Using MACE-MPA-0 in MACE 0.3.16, we search for the biaxial strain in the (0001) plane that gives MnFeCo3Ni3 (R-3m) a strain normal to the plane of -0.403 %, within a tolerance of 0.080 %. Calculations can be done at -1.5, -0.75, +0.75 and +1.5 % and at no other settings.

A first run at +1.5 % comes out at -0.804 %. So far the result is too low. We know that a crystal that is stretched in a plane usually gets thinner across it. That points us to -0.75 %, and this run gives 0.401 %. From a linear estimate, the target should lie near +0.75 %. The closest setting available is +0.75 %, giving -0.401 %. That is within the tolerance, so the search ends here after three runs.